Adjusting the biaxial strain in the (0001) plane to reach a target strain normal to the plane in Si4GeSn3 (P3m1)

At which biaxial strain in the (0001) plane does the strain normal to the plane of Si4GeSn3 (P3m1) come to -0.576 %, within 0.100 %? This is found out here by a series of calculations with GFN1-xTB, carried out in tblite. Runs are restricted to a fixed set of settings, namely -1.6, -0.8, +0.8 and +1.6 %.

The search is started at -1.6 %, where 1.353 % is obtained. The result obtained so far is too high. This can be corrected by using the fact that a crystal that is stretched in a plane usually gets thinner across it. On that basis -0.8 % is chosen, giving 0.671 %.

By a linear estimate through the last two points, about +0.66 % would be needed. The run is therefore made at +0.8 %, the nearest available setting, and gives -0.633 %. The required accuracy has been reached, and the search is finished with three runs.

All runs described above are listed in the table below, in the order in which they were made.

```
strain (%)  normal strain (%)
-1.6                    1.353
-0.8                    0.671
0.8                    -0.633
```